Goal: among 12 crystals that contain fluorine, one with a maximum zone-centre phonon frequency without LO shift of 3169.22 cm⁻¹, within 100.00 cm⁻¹. Candidates run one by one with r2SCAN+D3(BJ) in the unnamed code. Mean atomic mass, already known, for each candidate:

| candidate | structure | mean atomic mass (u) |
|---|---|---|
| TiZnF6 | R-3 | 28.4 |
| BaYSe2F | P4/mmm | 80.6 |
| MgF2 | rutile | 20.8 |
| C4S3F4 | P-1 | 20.0 |
| SrCa2F6 | I4/mmm | 31.3 |
| La2SeCl2F2 | R-3m | 66.5 |
| H3C8NOF2 | P2_1/c | 11.1 |
| C11F7 | C2/m | 14.7 |
| SnAs2H22C16Br6F2 | P-1 | 20.4 |
| SnBr2F2 | Cmmm | 63.3 |
| H3CF | P2_1/c | 6.8 |
| SrClF | P4/nmm | 47.4 |

For crystals that contain fluorine, earlier results link a higher mean atomic mass mostly to a lower maximum zone-centre phonon frequency without LO shift, which guides the next choice.

Beginning with SnBr2F2, the result is 433.13 cm⁻¹. That is too low, so the next candidate has a lower mean atomic mass: C11F7, with 14.7 u. It gives 2294.46 cm⁻¹. The value lies below the target, and a candidate with a lower mean atomic mass is taken: H3CF (6.8 u), which gives 3163.82 cm⁻¹. That meets the target. The search ends with this crystal after three runs.